Search over 13 crystals of space group P4/mmm for a volume per atom of 16.36 Å³, within 0.90 Å³. Method: PET-OMat-S. Program: UPET. One candidate per run.

The table lists the mean atomic mass of all candidates, known beforehand.

```
candidate  mean atomic mass (u)
ScRu2BiO6                 55.21
Cs2AlAuI6                125.12
Ti2Fe4SnC                 56.23
Ti3AlCu2                  49.61
Ba2VInO6                  53.64
MnAlNi6                   54.26
Pb2TeSe                  155.24
LaLuS2                    94.50
ScAl2InN4                 33.72
Al2CuPt                   78.15
Ta3Si5                    85.41
NbWCN                     75.69
Mn3FeNi4                  56.93
```

For crystals of space group P4/mmm, mean atomic mass and volume per atom mostly rise together: a higher mean atomic mass, a larger volume per atom. This guides which candidate comes next.

Starting with LaLuS2 gives a volume per atom of 22.65 Å³. Too high, so the search moves to a lower mean atomic mass. NbWCN has 75.69 u and gives 10.82 Å³. By a straight line through the two latest results, the target lies near a mean atomic mass of 84.50 u. Ta3Si5 is closest among the rest, at 85.41 u, and gives 15.26 Å³. No match found. Going by the results so far and the search rule, the wanted crystal should have a mean atomic mass from 85.41 u to 94.50 u. No untried candidate has a mean atomic mass in this range. The closest result was 15.26 Å³, for Ta3Si5.